At which biaxial strain in the (001) plane does the minimum direct gap of GaN (zinc blende) reach 1.635 eV, within 0.020 eV? We answer this with PBEsol calculations in the unnamed code. The available runs cover 0, +1, +2 and +3 %, and no other settings.

The first run, at +2 %, gives 1.468 eV. This value is below the target. With only one point, the direction is not yet clear, so we try 0 % next and get 1.702 eV. A straight line through the last two runs reaches the target at about +0.6 %. The nearest available setting is +1 %, which gives 1.583 eV. Between 0 % and +1 % there is no other setting to try, and the target of 1.635 eV falls between their results. Neither result is within the tolerance. We report +1 % as the closest, with 1.583 eV, and note that a straight line between the two results crosses 1.635 eV at about +0.6 %.